The question is which of 13 crystals of space group P-4m2 that contain phosphorus has an elastic constant C13 of 41.8 GPa, to within 0.8 GPa. The elastic constant C13 is calculated for one candidate at a time with PET-MAD-S 1.6 in UPET. From earlier work, the mean nearest-neighbour distance of each candidate is as follows.

```
candidate   mean nearest-neighbour distance (Å)
Zn2PbP2                                    2.60
GaAlP2                                     2.37
B2PN                                       1.74
AlGa3P4                                    2.36
Al2AsP                                     2.40
Hg2PbP2                                    2.82
Zn2HgSn3P6                                 2.46
RbInPbP2                                   2.92
AlInP2                                     2.43
AlBP2                                      2.12
AlIn5P6                                    2.51
In2SbP                                     2.65
Cd2PbP2                                    2.78
```

For crystals of space group P-4m2 that contain phosphorus, earlier data show a lower elastic constant C13 mostly accompanying a larger mean nearest-neighbour distance. That trend informs which candidate comes next. A first run on AlIn5P6 returns an elastic constant C13 of 53.0 GPa. That is too high, so a crystal with a larger mean nearest-neighbour distance is next: In2SbP, whose mean nearest-neighbour distance is 2.65 Å. It gives 41.6 GPa. This crystal meets the target of 41.8 GPa, so no further candidates need checking.